Finding the share of Y replaced by Ga that gives Y2O3 (R-3c) a chosen band gap

We look for the share of Y replaced by Ga at which Y2O3 (R-3c) has a band gap of 3.958 eV, within 0.100 eV, using PBE in CP2K. Runs are possible only at the following settings: 0, 25, 50, 75 and 100 %.

The first run, at 50 %, gives 3.278 eV. The result lies too low. A single run shows no direction, so we add one at 25 %, giving 4.003 eV.

This is within the tolerance, so the search ends here. Interpolation between the runs gives about 26.6 % for exactly 3.958 eV.